To find the share of Mg replaced by Zn at which the bulk modulus of Mg4SiSnO8 (F-43m) comes to 175.1 GPa, give or take 0.7 GPa, I did a series of PBEsol runs in the unnamed code. I have 25, 50, 75 and 100 % to choose from when setting up runs, and nothing in between.

At 75 % the result is 170.5 GPa.

Since the result is too low and I could not yet tell which way to move, I tried 100 %: 175.6 GPa.

This meets the target of 175.1 GPa within the tolerance, and I stopped after two runs.

For exactly 175.1 GPa, interpolation between the runs gives about 97.5 %.